Goal: among 12 crystals of space group I-4m2, one with a maximum zone-centre phonon frequency without LO shift of 839.3 cm⁻¹, within 20.0 cm⁻¹. Candidates run one by one with PET-OMAD-S in UPET. Mean atomic mass is known for all candidates and listed here:

```
candidate   mean atomic mass (u)
TiSiC                       29.3
ScSnSe2I                    89.7
NbAl2Ru                     62.0
Ga2InSb2As                  95.5
Zn4CdS5                     53.4
Al2InP2N                    40.8
W2Si3C5                     51.2
TaSi2C3                     45.5
YAlGa2N4                    38.9
Ga3SbP2                     65.5
Ge2Sn3C                     85.6
SiGe9                       68.2
```

Among crystals of space group I-4m2, a higher mean atomic mass has mostly gone with a lower maximum zone-centre phonon frequency without LO shift in earlier results. The choice follows this.

Start with Zn4CdS5. Its maximum zone-centre phonon frequency without LO shift is 328.5 cm⁻¹.

That is too low, so the next candidate has a lower mean atomic mass: TiSiC, with 29.3 u. It gives 838.9 cm⁻¹.

That meets the target. The search ends with this crystal after two runs.